The task is to find, among 13 crystals of space group P2_1/c, a crystal whose band gap is 1.0 eV within 0.2 eV. Each candidate is calculated in turn with PBEsol, using VASP 6.6.1. The table below gives the mean nearest-neighbour distance of each candidate, taken from earlier calculations.

| candidate | mean nearest-neighbour distance (Å) |
|---|---|
| HfZn2SnO6 | 2.02 |
| HfSiO4 | 1.83 |
| SrGa2As2 | 2.61 |
| Pt5Te4 | 2.57 |
| NbRuO4 | 2.01 |
| LiCdN | 2.08 |
| Ge2O3 | 1.92 |
| InCuBr3 | 2.57 |
| TiIrO4 | 1.95 |
| Na2Be2O3 | 1.80 |
| Y2Si2O7 | 1.75 |
| Na3InF6 | 2.14 |
| Zn3Sb2O8 | 1.93 |

Previous results for crystals of space group P2_1/c suggest that a larger mean nearest-neighbour distance generally accompanies a smaller band gap. The choice of candidate is guided by this.

1. Take TiIrO4 first. Its calculated band gap is 0.0 eV.
2. The result is below the target. The next candidate should have a smaller mean nearest-neighbour distance, and Na2Be2O3, at 1.80 Å, gives 4.3 eV.
3. Drawing a straight line through the two most recent results, we expect the target near a mean nearest-neighbour distance of 1.92 Å. The closest remaining candidate is Ge2O3, at 1.92 Å, which yields 1.8 eV.
4. A straight line through the last two results puts the target at a mean nearest-neighbour distance of about 1.96 Å. Of the candidates left, Zn3Sb2O8 (1.93 Å) comes nearest, and it gives 1.0 eV.

That matches the target of 1.0 eV, so this crystal is the one sought.